For Hg4Te3S (Pmm2), a density of 7.45 g/cm³ is targeted, with a tolerance of 0.10 g/cm³. The share of Hg replaced by Zn is varied, and each setting is calculated with Stillinger-Weber in LAMMPS 22 Jul 2025. The calculations are available only at the following settings: 0, 25, 50, 75 and 100 %.

A first calculation is made at 100 %. It yields 5.37 g/cm³.

The first run was made at an extreme setting. Its result was too low. This left only the settings on one side as candidates. The next choice was 50 %, which gave 6.91 g/cm³.

Following a straight line through the two latest results, the target should lie near 32 %. The run is made at 25 % and yields 7.49 g/cm³.

The result meets the target of 7.45 g/cm³ within the tolerance. No further run is needed, and the search ends after three runs.